**Dependence of the change in volume per atom of Mo (bcc) on pressure**

For Mo (bcc), the pressure is sought that gives a change in volume per atom of -1.12 % to within 0.10 %. Each setting is evaluated with PBE in CP2K. Because the runs were restricted to 3, 6, 9 and 12 GPa, intermediate settings are not considered here.

The first run, at 9 GPa, gives -3.13 %. A second run at 6 GPa serves to find the direction, as the first value is too low. This run yields -2.14 %. A linear estimate based on the last two results gives about 2.9 GPa. At 3 GPa, the nearest available setting, the value is -1.10 %. That value is acceptable, and the search is complete.